This search looks for the biaxial strain in the (0001) plane at which ZnSe (P6_3mc) has a band gap of 1.185 eV, within 0.020 eV. Each run uses PBEsol in GPAW 26.7.0 with local orbitals. Runs are available only at 0, +1.2, +2.4 and +3.6 %.

The search starts at 0 %. The result is 1.281 eV.

The starting setting was the most extreme one available. Its value exceeded the target. Settings on the far side do not exist, so the search moved the other way. With +1.2 %, the value is 1.194 eV.

The search finished after two runs. The last result is within the tolerance.